The question is at which strain along [010] under uniaxial stress the uniaxial stress of FeNiB2 (Amm2) reaches 2.3 GPa, within 0.5 GPa. It is answered by PBEsol calculations in the unnamed plane-wave code. Only the settings -2, -1, +1 and +2 % can be used for the runs.

The search is started at −1 %, where −2.3 GPa results.

It is known that more stretching needs more tensile stress. With the current value too low, the search was therefore moved to +1 %, which gave 2.4 GPa.

The target of 2.3 GPa is reached within the tolerance. No further settings were tried.

About +0.96 % is obtained by interpolation as the setting for exactly 2.3 GPa.